# GaAlSb2 (P-4m2): finding the strain along [110] under uniaxial stress that gives the wanted band gap

For GaAlSb2 (P-4m2), at which strain along [110] under uniaxial stress does the band gap come to 0.201 eV within 0.008 eV? This is settled by PBE calculations in the unnamed plane-wave code. Worth bearing in mind that runs are limited to 0, +1, +2 and +3 %.

A first calculation at 0 % comes out at 0.357 eV. As the opening run used the end-most setting and the result was too high, the search can only go one way from here. +2 % gave 0.255 eV. A straight line through the last two runs reaches the target at about +3.1 %. The nearest setting available is +3 %, which gives 0.199 eV. That meets the target: +3 %, with 0.199 eV, after three runs in all.

For the record, every run described above, oldest first:

```
strain (%)  band gap (eV)
0                   0.357
2                   0.255
3                   0.199
```